Selection among crystals that contain strontium by band gap

The aim is to identify, among 13 crystals that contain strontium, a crystal whose band gap is 3.40 eV within 0.20 eV. Candidates are calculated sequentially with HSE06+D3(BJ), using the unnamed plane-wave code. The crystal structures had been relaxed beforehand with PBEsol. For each candidate, the mean atomic mass is known in advance. The values are as follows.

| candidate | structure | mean atomic mass (u) |
|---|---|---|
| SrTaNO2 | Ama2 | 63 |
| Sr2MgB2S6 | C2/m | 38 |
| Sr2MgB2Se6 | C2/m | 63 |
| Sr2ZrSnO6 | Fm-3m | 48 |
| Sr2ZrTiO6 | Fm-3m | 41 |
| Sr2TiSnO6 | Fm-3m | 44 |
| SrTiO3 | I4/mcm | 37 |
| BaSrTi2O6 | Fm-3m | 42 |
| Sr2MgB2O6 | C2/m | 29 |
| SrTaNO2 | Pmc2_1 | 63 |
| Sr2HfSnO6 | Fm-3m | 57 |
| SrTaNO2 | I4/mcm | 63 |
| BaSrZrTiO6 | F-43m | 46 |

Within crystals that contain strontium, earlier results associate a higher mean atomic mass mostly with a smaller band gap, which guides the choice.

1. The first calculation, for Sr2MgB2S6, gives 2.56 eV.
2. The result is too low. The next candidate therefore has a lower mean atomic mass: Sr2MgB2O6, at 29 u, which gives 6.57 eV.
3. From the last two results, a linear estimate locates the target at a mean atomic mass of about 36 u. SrTiO3, at 37 u, is the closest candidate left and gives 3.47 eV.

With this result the target of 3.40 eV is met within the tolerance, and the search among the crystals ends here.